The question considered here is the share of Hf replaced by In at which HfN (rock salt) attains a density of 10.65 g/cm³, with a tolerance of 0.20 g/cm³. Calculations with r2SCAN+SOC, carried out in the unnamed code, are used to answer it. Calculations are available only at 0, 25, 50 and 75 %.

The first run, at 75 %, gives 9.42 g/cm³. A value that is too low at the very edge of the range leaves only one direction open. Accordingly, 50 % is tried next, with a result of 10.75 g/cm³.

This lies within the tolerance, and no further runs are required. If interpolated between the runs, a value of exactly 10.65 g/cm³ is obtained at approximately 51.9 %.